## Screening of films with (11-20) faces for density of states near the Fermi level

The search seeks, among 9 films with (11-20) faces, one with a density of states near the Fermi level of 0.463 states/eV per atom to within 0.020 states/eV per atom, calculating each candidate in turn with r2SCAN+rVV10 in the unnamed plane-wave code. From earlier calculations, the candidates have the following mean nearest-neighbour distances.

<table>
<tr><th>candidate</th><th>crystal structure</th><th>film</th><th>mean nearest-neighbour distance (Å)</th></tr>
<tr><td>TaWC(11-20)</td><td>P3m1</td><td>6.1 Å</td><td>2.088</td></tr>
<tr><td>MoGeO2(11-20)</td><td>R-3m</td><td>8.4 Å</td><td>2.045</td></tr>
<tr><td>Zr2TaSiC4(11-20)</td><td>P3m1</td><td>8.5 Å</td><td>2.004</td></tr>
<tr><td>Co2NiSi6(11-20)</td><td>P-3m1</td><td>3.8 Å</td><td>2.267</td></tr>
<tr><td>CoPtSi4(11-20)</td><td>R-3m</td><td>5.8 Å</td><td>2.290</td></tr>
<tr><td>Al3Ni2(11-20)</td><td>P-3m1</td><td>4.0 Å</td><td>2.399</td></tr>
<tr><td>Ta2BP(11-20)</td><td>R-3m</td><td>8.3 Å</td><td>2.275</td></tr>
<tr><td>Al3NiPt(11-20)</td><td>P3m1</td><td>8.3 Å</td><td>2.446</td></tr>
<tr><td>LaI(11-20)</td><td>NiAs type</td><td>9.9 Å</td><td>3.257</td></tr>
</table>

Candidates are selected according to a trend among films with (11-20) faces: earlier results show that a larger mean nearest-neighbour distance mostly goes with a higher density of states near the Fermi level.

Calculation begins with Ta2BP(11-20), whose density of states near the Fermi level is 0.501 states/eV per atom. The value is too high. Co2NiSi6(11-20) is calculated next, because its mean nearest-neighbour distance of 2.267 Å is smaller. The result is 0.476 states/eV per atom. This crystal is therefore the one sought, and the search ends.